Problem: at which shear strain between [1-100] and [0001] does the minimum direct gap of GaN (wurtzite) reach 1.544 eV, within 0.006 eV? Calculations with PBE in CP2K 2026.2 answer this. Runs can be done only at 0, +1.5, +3 and +4.5 %.

To begin, 0 % is tried, giving 1.613 eV. Result of the first run: too high, at an extreme setting. That leaves the settings on one side only. Next: +3 %, which gives 1.543 eV. The run at +3 % gives 1.543 eV and so meets the target. The search needed two runs. An interpolation between the runs puts exactly 1.544 eV at about +2.96 %.